### Adjusting biaxial strain in the (001) plane to obtain a given minimum direct gap for Al3GaSb2P2 (P-4m2)

At which biaxial strain in the (001) plane does the minimum direct gap of Al3GaSb2P2 (P-4m2) come to 0.680 eV, within 0.005 eV? I settle this with PBE calculations in VASP. The protocol allows runs at 0, +1, +2 and +3 % and at no other settings.

I start at 0 %. The result is 0.787 eV. I began at the extreme setting of the range. That result was above the target, which leaves only the settings on one side. With +1 % I get 0.759 eV. From a straight line through the last two results, I expect the target near +3.8 %. At +3 %, the nearest setting I can use, the result is 0.679 eV. This is within the tolerance, so I stop here.